## A crystal with the wanted Young's modulus among crystals of space group Immm that contain oxygen

To find a Young's modulus of 244.89 GPa within 7.00 GPa among 10 crystals of space group Immm that contain oxygen, we calculated the candidates one at a time with PBEsol in the unnamed code.

The table below lists the mean nearest-neighbour distance of each candidate, as found in earlier calculations.

| candidate | mean nearest-neighbour distance (Å) |
|---|---|
| Ir3RuO8 | 1.948 |
| Si3GeSn4O16 | 1.851 |
| W3SnO8 | 1.994 |
| Hf2SiSnO8 | 1.907 |
| SiGeSn6O16 | 1.940 |
| Y2TaP3O | 2.386 |
| Li2PtO2 | 1.952 |
| Si3SnO8 | 1.802 |
| Hf3WO8 | 2.031 |
| Ru3WO8 | 1.926 |

Among crystals of space group Immm that contain oxygen, a larger mean nearest-neighbour distance has mostly gone with a lower Young's modulus in earlier results, and the search uses that as a guide.

The first candidate is Si3GeSn4O16, with a Young's modulus of 311.19 GPa.

Too high. We move to a larger mean nearest-neighbour distance and try W3SnO8 (1.994 Å), which gives 245.38 GPa.

So this is the crystal we were looking for.